### Finding the biaxial strain in the (11-20) plane that gives VGa3O7 (R3m) its wanted mean nearest-neighbour distance

This search asks at which biaxial strain in the (11-20) plane VGa3O7 (R3m) reaches a mean nearest-neighbour distance of 1.835 Å, within 0.001 Å. UPET with PET-OMat-S supplies the values. Only the settings -1, 0, +1 and +2 % are available for a run, and the search stays within them.

We start at -1 % and obtain 1.821 Å. So far the value is too low. We know that stretching a crystal usually moves its atoms apart. This points to 0 % as the next setting, and it yields 1.826 Å.

Drawing a straight line through the last two results, we expect the target at about +1.8 %. The closest setting we can use is +2 %, which yields 1.837 Å. The target lies between the results at 0 % and +2 %, so the next run is at +1 %, between them. It gives 1.831 Å. Since 1.835 Å falls between the results of the adjacent settings +1 % and +2 %, and both lie outside the tolerance, no setting succeeds. The nearest is +2 % with 1.837 Å. A linear estimate puts the target at roughly +1.7 %.